For MgO (rock salt), the band gap should be 4.0 eV, within 0.1 eV. Which volume per atom gives this? revPBE calculations in the unnamed plane-wave code are used to find out. The choice of setting is limited to 9.221, 9.374, 9.733, 9.856 and 10.251 Å³.

The first run is at 9.733 Å³. It gives 4.4 eV.

This is above the target. With only one run, the direction is unclear. So we also run at 9.856 Å³. The result is 4.3 eV.

A linear estimate from the last two runs gives about 10.22 Å³. The closest setting we can use is 10.251 Å³. The result is 4.0 eV.

This is within the tolerance. The search ends.